The aim is to find the share of S replaced by Te that gives Cd6SeS5 (Cm) a longitudinal speed of sound of 3.715 km/s, within 0.040 km/s. This is worked out with a series of calculations using PET-OMat-S in UPET 0.3.1. Results can be obtained for 0, 20, 60, 80 and 100 % and nothing in between.

The search opens at 0 %, with a result of 3.957 km/s. The opening run sat at one end of the range of settings, and its value was too high. With only one direction left to explore, we move to 60 %, which produces 3.376 km/s. The last two runs, joined by a straight line, reach the target at roughly 25 %. So the next run is at 20 %, the nearest setting available, giving 3.740 km/s. This is close enough to the target of 3.715 km/s, and the search stops.